# Biaxial strain in its plane and the band gap of In2SeS (single layer)

Question: at which biaxial strain in its plane does the band gap of In2SeS (single layer) reach 1.659 eV, within 0.030 eV? Calculations with PBE in FLEUR answer it. Before these calculations, the structures were relaxed with PBEsol. Runs can be made only at -1.2, 0, +1.2 and +2.4 %. Settings in between cannot be run.

A first calculation at 0 % yields 1.856 eV. A second run is needed to find the direction, since the value is too high. At −1.2 % it gives 1.968 eV. The last two runs define a straight line. It hits the target near +2.1 %. The run at +2.4 %, the nearest setting, gives 1.450 eV. Draw a straight line through the last two results. It meets the target at roughly +0.9 %. Next run: +1.2 %, giving 1.652 eV. This lies within the tolerance. The search ends.

All runs are collected below. They appear in the order in which they were made.

| strain (%) | band gap (eV) |
|---|---|
| 0 | 1.856 |
| −1.2 | 1.968 |
| 2.4 | 1.450 |
| 1.2 | 1.652 |